What share of Rb replaced by Ba brings the lattice parameter a of RbAu (CsCl type) to 4.090 Å? We accept anything within 0.001 Å and find it with r2SCAN calculations in the unnamed plane-wave code. Keep in mind that runs are possible only at 0, 3.7, 6.25 and 12.5 %, and at no other setting.

We begin at 12.5 %, which gives 4.085 Å. Since the first run sat at one end of the range and its value was already too low, there is only one direction left to go. So we move to 6.25 %, which gives 4.090 Å. That is within the tolerance of the target, so the search ends here.